Target: a density of 10.58 g/cm³ for ZrHfN2 (P-6m2), within 0.02 g/cm³, reached by adjusting the biaxial strain in the (10-10) plane. Each run is a PBEsol calculation in VASP 6.6.1. Runs can be performed at the following settings only: 0, +0.75, +1.5 and +2.25 %.

The first run is made at 0 %. Result: 10.69 g/cm³. The value so far is too high. Since stretching a crystal usually lowers its density, +0.75 % was run next. It gave 10.57 g/cm³. The target is met at +0.75 %, with 10.57 g/cm³, after two runs. Interpolation between runs puts exactly 10.58 g/cm³ at about +0.688 %.